Calculations with PBE (VASP 6.6.1) were run on one candidate after the other to find which of 8 crystals of space group I-4m2 that contain antimony has a bulk modulus of 39 GPa, with a tolerance of 1 GPa. Earlier calculations provide the formation energy of each candidate, as given in the table below.

```
candidate   formation energy (eV/atom)
In5Sb3As2                      -0.1456
AlGa2SbAs2                     -0.3011
Ga5Sb4As                       -0.1798
In3SbP2                        -0.1489
In5Sb4As                       -0.1296
GaIn2SbAs2                     -0.1850
AlIn2SbP2                      -0.2398
GaIn2Sb3                       -0.1210
```

The choice of candidates was guided by earlier results for crystals of space group I-4m2 that contain antimony, in which those with a higher formation energy mostly show a lower bulk modulus.

First in line is In5Sb3As2, yielding 41 GPa. Too high. A crystal with a higher formation energy is chosen, In5Sb4As (-0.1296 eV/atom), and gives 38 GPa. Hence this crystal is the one being looked for, and no further candidates need to be examined.